Search over pressure for a target density of Sn (diamond)

This search looks for the pressure at which Sn (diamond) reaches a density of 6.28 g/cm³, within 0.20 g/cm³. I ran the calculations with r2SCAN in the unnamed code. In this setup, runs are possible only at -2, -1, 0, 7, 15, 30, 50, 75 and 100 GPa.

At 0 GPa, the first result was 5.56 g/cm³. So far the result is too low. It is known that pressure raises the density. On that basis I continued with 30 GPa, which gave 7.69 g/cm³. A straight line through the last two runs reaches the target at about 10.1 GPa. The nearest available setting is 7 GPa, which gave 6.29 g/cm³. The result lies within the tolerance of the target, so no further runs are needed.